For YScPb (I4/mmm), we look for the biaxial strain in the (001) plane that gives a mean nearest-neighbour distance of 3.126 Å (within 0.001 Å). Calculations with PBE in the unnamed plane-wave code will tell us. Runs are possible at -2.25, -1.5, -0.75 and 0 %, and at no other setting.

Run one, at 0 %, gives 3.145 Å. Physics tells us that stretching a crystal usually moves its atoms apart. The value is too high, so we step to -1.5 %. The result is 3.137 Å. Right direction, too small a step. We continue to -2.25 %. There the value is 3.126 Å. That meets the tolerance. No further runs are needed.